Using PBE in Quantum ESPRESSO, we look for the pressure at which the density of Al3Ni9C (P4/mmm) comes to 7.436 g/cm³, with a tolerance of 0.020 g/cm³. For this question, the available settings are 0, 3, 6 and 9 GPa, and we cannot compute any values in between.

At 6 GPa, our first run yields 7.347 g/cm³. So far the result is too low. We know that pressure raises the density. This points to 9 GPa, which yields 7.447 g/cm³. The result falls within the tolerance, so no further run is needed. If we interpolate between the runs, we find that exactly 7.436 g/cm³ lies at about 8.67 GPa.